At which pressure does the volume per atom of SrO (rock salt) come to 16.3 Å³, within 0.1 Å³? We settle this by calculations with PBEsol in GPAW. Calculations are available only at the following settings: 0, 2, 4, 6 and 8 GPa.

At 0 GPa, the first run gives 16.9 Å³.

With the result too high, we can rely on a simple physical fact: pressure lowers the volume per atom. The setting that this suggests next is 4 GPa, and it gives 16.3 Å³.

The result lies within the tolerance of the target value, so no further runs are needed.